At which biaxial strain in the (11-20) plane does the minimum direct gap of AlN (wurtzite) reach 3.945 eV, within 0.010 eV? Calculations with PBEsol in Quantum ESPRESSO are used to answer this question. Within this study, a crystal can be computed at 0, +0.8, +1.6 and +2.4 % only.

Starting at 0 % gives a value of 4.076 eV. Since the first run already used an extreme setting and its result came out too high, there was no choice about the direction of the next step. That step was +1.6 %, with a result of 3.939 eV. The value is acceptably close to 3.945 eV, and no further runs are required. Between the runs, the value should pass through exactly 3.945 eV at approximately +1.530 %.